**Screening crystals that contain niobium for a given elastic constant C44**

An elastic constant C44 of 72 GPa, within 5 GPa, is the target. The 9 candidates are crystals that contain niobium, and each is calculated individually with PET-OMAD-S in UPET 0.3.1. Earlier calculations give the formation energy of every candidate. These values are collected in the table below.

| candidate | structure | formation energy (eV/atom) |
|---|---|---|
| NbW2CN2 | P3m1 | −0.574 |
| TaNb2V3C6 | P-6 | −0.062 |
| NbIr6Mo | P-6m2 | −0.487 |
| MgNb3 | Pm-3n | 0.239 |
| Zr2Nb2RuN5 | R3m | −1.185 |
| HfNb2 | P-3m1 | 0.075 |
| Nb4AlRuC2 | P-3m1 | −0.480 |
| Zr3Nb2N5 | R-3m | −1.650 |
| Ta3NbC4 | P4/mmm | −0.676 |

Earlier results for crystals that contain niobium show that those with a higher formation energy mostly have a lower elastic constant C44. This guides the choice of candidates.

The first calculation is for MgNb3. It yields an elastic constant C44 of 12 GPa. Being below the target, this calls for a candidate with a lower formation energy. Nb4AlRuC2, at −0.480 eV/atom, gives 70 GPa. This value is within the tolerance. The search thus ends after two runs with this crystal.